Runs with RPBE in SIESTA are used to find the thickness of a film with (110) faces at which AlN (zinc blende) reaches a mean nearest-neighbour distance of 1.845 Å. A deviation of up to 0.001 Å is accepted. Runs are possible only at 6.2, 7.7, 9.3 and 10.8 Å.

We start at 7.7 Å. The result is 1.863 Å. Too high so far. To find the direction, we try 6.2 Å. The result is 1.845 Å. This is close enough to the target of 1.845 Å. The search is complete.